We used tblite with GFN1-xTB to work out which pressure gave GaAlAs2 (R3m) a lattice parameter c of 19.47 Å, allowing 0.01 Å either way. Only the settings 0, 0.5, 1, 1.5 and 2 GPa are admissible for the calculations.

At 0 GPa, the starting point, the calculation gave 19.62 Å. Since pressure usually shortens the lattice parameters, and our value was too high, we went to 1 GPa next. It came out at 19.51 Å. From the last two runs, a linear estimate gave about 1.36 GPa. We could not run exactly there, so we took 1.5 GPa and got 19.46 Å. So we had hit the target within the tolerance and stopped.